SrLi3AlTe4 (P-43m): biaxial strain in the (001) plane required for a target in-plane stress

Calculations with PBE in GPAW serve to find the biaxial strain in the (001) plane at which the in-plane stress of SrLi3AlTe4 (P-43m) equals 0.869 GPa within 0.090 GPa. Calculations are available only at -2, -1, +1 and +2 %.

At -1 %, the first run yields -0.480 GPa. The result is too low, and because more stretching needs more tensile stress, the search moves to +2 %, where the value is 0.908 GPa.

This lies within the tolerance, and the search ends after two runs. Interpolation between the runs puts exactly 0.869 GPa at about +1.92 %.